Target: a lattice parameter c of 6.4293 Å for Ti2SiSnO8 (Pmmm), within 0.0080 Å. The pressure is varied, and each run is calculated with PBEsol in VASP 6.6.1. Runs can be made at 0, 4, 8 and 16 GPa and at no other settings.

We start at 0 GPa and obtain 6.5100 Å. The current value is too high, and pressure usually shortens the lattice parameters. The search therefore moves to 8 GPa, which yields 6.4259 Å. With the target of 6.4293 Å met within tolerance, no further run is needed. The search took two runs.